# YScPb (I4/mmm): solving for the biaxial strain in the (001) plane that yields a given density

The question here is at which biaxial strain in the (001) plane the density of YScPb (I4/mmm) reaches 7.240 g/cm³, within 0.010 g/cm³. We answer it with PET-OMAD-S calculations in UPET. Only the following settings are available for runs: -2.25, -1.5, -0.75 and 0 %.

Running at -1.5 % first, we obtain 7.320 g/cm³. So far the value is too high, and stretching a crystal usually lowers its density. That points to -0.75 % as the next setting, and it gives 7.241 g/cm³. Since the value is within the tolerance, the workflow stops at this point.